For Zn4TeSe2S (P3m1), we look for the biaxial strain in the (0001) plane that brings the mean nearest-neighbour distance to 2.4759 Å, within 0.0009 Å. Each run uses PBE in Quantum ESPRESSO. The runs are limited to 0, +0.8, +1.6 and +2.4 %, and nothing in between.

At +2.4 %, our first calculation gives 2.4776 Å. Right now we are too high. Here the physics helps: stretching a crystal usually moves its atoms apart. That points us to +0.8 %, which gives 2.4675 Å. The results at +0.8 % and +2.4 % lie on either side of the target, so we pick +1.6 % in between and get 2.4730 Å. The results for the neighbouring settings +1.6 % and +2.4 % straddle 2.4759 Å, but neither comes within the tolerance. +2.4 % is the closer of the two and gives 2.4776 Å. Joining the two results with a straight line, we reach 2.4759 Å at about +2.10 %.